The goal: among 10 lanthanum-doped crystals, find a change in volume per atom of -0.7 %. Within 0.1 % is fine. The change in volume per atom comes from PBEsol, run in the unnamed code, candidate by candidate.

The table below shows the distance to the site's neighbours for each candidate. We have these from earlier calculations.

| candidate | crystal structure | defect | mean distance to neighbours (Å) |
|---|---|---|---|
| KHg2 | Imma | La-doped, cell of 24 atoms | 3.70 |
| Ba7Ga4As9 | Pmmn | La-doped, cell of 40 atoms | 3.22 |
| SrTiO3 | I4/mcm | La-doped, cell of 40 atoms | 2.71 |
| LiNbO3 | R3c | La-doped, cell of 40 atoms | 2.32 |
| SrTaNO2 | C2/m | La-doped, cell of 40 atoms | 2.81 |
| Ac2ZnPb | Heusler | La-doped, cell of 32 atoms | 3.40 |
| BaMoO3 | cubic perovskite | La-doped, cell of 40 atoms | 2.77 |
| ThCu2Si2 | I4/mmm | La-doped, cell of 25 atoms | 3.16 |
| Ti | hcp | La-doped, cell of 36 atoms | 2.99 |
| ThSi | Pnma | La-doped, cell of 32 atoms | 3.11 |

We look at earlier results for lanthanum-doped crystals. Those with a larger distance to the site's neighbours mostly show a smaller change in volume per atom. So we choose with that in mind. For La-doped SrTiO3, the change in volume per atom is 0.2 %. That's our starting point. Too high. So next we want a larger distance to the site's neighbours. That's La-doped Ti, at 2.99 Å. It gives 2.0 %. The rule of thumb didn't hold for La-doped Ti. Its result is further from the target. The distance to the site's neighbours alone doesn't decide it. We carry on. To bring the result down, La-doped KHg2 is calculated next, with a larger distance to the site's neighbours of 3.70 Å. It gives -3.3 %. From the last two points, a straight line gives a distance to the site's neighbours of roughly 3.35 Å. La-doped Ac2ZnPb is closest among the rest, at 3.40 Å. We get -0.7 %. Good. This is the crystal we wanted.